Screening of crystals that contain strontium by volume per atom

A volume per atom of 17.30 Å³, within 0.50 Å³, is the target of this search among 9 crystals that contain strontium. For each candidate, the volume per atom is obtained from a separate r2SCAN calculation in the unnamed plane-wave code. The mean atomic mass of each candidate is already known and is listed in the following table.

<table>
<tr><th>candidate</th><th>structure</th><th>mean atomic mass (u)</th></tr>
<tr><td>BaSrTe4O12</td><td>Amm2</td><td>52</td></tr>
<tr><td>Sr2ZrSnO6</td><td>Fm-3m</td><td>48</td></tr>
<tr><td>SrSn2PbO6</td><td>Fm-3m</td><td>63</td></tr>
<tr><td>SrAg2Ge2</td><td>I4/mmm</td><td>90</td></tr>
<tr><td>BaSrH3Se6N</td><td>P-62c</td><td>60</td></tr>
<tr><td>Sr2ZrSnO6</td><td>P4/mmm</td><td>48</td></tr>
<tr><td>Sr2Cu3O5</td><td>Cmmm</td><td>45</td></tr>
<tr><td>Sr2ZnAsP</td><td>Cmc2_1</td><td>69</td></tr>
<tr><td>SrAlGaSe4</td><td>P4/nbm</td><td>71</td></tr>
</table>

Earlier results for crystals that contain strontium show that those with a higher mean atomic mass mostly have a larger volume per atom. This is used to guide the choice of candidates. A first calculation is made for Sr2ZnAsP, yielding 26.26 Å³. A lower mean atomic mass is sought in the next candidate because the last result lies above the target. This leads to Sr2Cu3O5, with 45 u, which gives 13.14 Å³. Drawing a straight line through the last two points, the target should sit near a mean atomic mass of 53 u. BaSrTe4O12 is nearest among those left, with 52 u, and comes out at 14.41 Å³. The last result falls short of the target. A candidate with a higher mean atomic mass is therefore calculated: BaSrH3Se6N (60 u), which yields 23.38 Å³. The search was ended at this stage. According to the guiding rule and the values computed so far, a mean atomic mass between 52 u and 60 u would be required. None of the untried candidates has a mean atomic mass in that range. The closest value, 14.41 Å³, was obtained for BaSrTe4O12.